Problem: at which pressure does the lattice parameter c of ScNbFe4 (P-6m2) reach 7.9032 Å, to within 0.0080 Å? This is answered by calculations with PBE in VASP 6.6.1. Only 0, 2.5, 5 and 7.5 GPa may be used as settings for the runs.

At 0 GPa the result is 7.9246 Å. At present the value is too high. It is known that pressure usually shortens the lattice parameters, so the search moves to 5 GPa. This gives 7.8503 Å.

A straight line through the last two runs reaches the target at about 1.4 GPa. The nearest available setting is 2.5 GPa, which gives 7.8863 Å. The target of 7.9032 Å falls between the results for 0 GPa and 2.5 GPa, which are adjacent settings, yet neither result is within the tolerance. We therefore report the closest, 2.5 GPa, at 7.8863 Å. Linear interpolation between the two places the target at roughly 1.4 GPa.

The runs described above are collected in the following table, in the order they were performed.

```
pressure (GPa)   c (Å)
0               7.9246
5               7.8503
2.5             7.8863
```